Determination of the strain along [010] under uniaxial stress at which TiB (Pnma) attains a given mean nearest-neighbour distance

The mean nearest-neighbour distance of TiB (Pnma) is to be brought to 2.080 Å, with a tolerance of 0.001 Å, by varying the strain along [010] under uniaxial stress. All values are obtained from PBE calculations in the unnamed plane-wave code. Only a limited set of settings is available for the calculations, namely -1.5, -1, -0.5 and 0 %.

At 0 %, the calculation yields 2.082 Å. It is known that stretching a crystal usually moves its atoms apart. With the current value too high, the setting is therefore moved to -1 %, and 2.072 Å is obtained. As the target lies between the outcomes at -1 % and 0 %, the next run is placed at -0.5 %. This yields 2.077 Å. No setting meets the tolerance. The neighbouring settings -0.5 % and 0 % give results on either side of 2.080 Å, and the nearer of them, from 0 %, is 2.082 Å. Linear interpolation between the two places the target at about -0.20 %.

The table below lists the runs described above, in the order in which they were performed.

```
strain (%),mean nearest-neighbour distance (Å)
0,2.082
-1,2.072
-0.5,2.077
```